10 crystals that contain cadmium are candidates. Target formation energy: -1.1587 eV/atom, within 0.0800 eV/atom. Each is calculated in turn with MACE-MPA-0 in MACE 0.3.16. From earlier calculations, the candidates have the following volumes per atom.

\begin{tabular}{lrr}
\hline
candidate & structure & volume per atom (Å³) \\
\hline
Mg3Cd2O5 & Immm & 11.288 \\
Li2Nb2CdO7 & I4/mmm & 12.327 \\
CdCu2SnO4 & C2/m & 14.747 \\
AlInCd2O5 & P6\_3/mmc & 13.629 \\
ZnCdSi4O10 & Amm2 & 10.418 \\
Zn3CdTe4 & R3m & 31.508 \\
Cd2Pb2Te2SeS & Pm & 32.891 \\
CdTe & rock salt & 28.993 \\
Cd4TeSeS2 & I-4m2 & 23.564 \\
BaCd3Se4 & Pm-3m & 27.788 \\
\hline
\end{tabular}

For crystals that contain cadmium, earlier results link a larger volume per atom mostly to a higher formation energy, which guides the next choice.

Beginning with BaCd3Se4, the result is -0.7270 eV/atom. To bring the result down, CdCu2SnO4 was tried, having a smaller volume per atom of 14.747 Å³. It gives -1.1770 eV/atom. This is the crystal sought, found after two runs.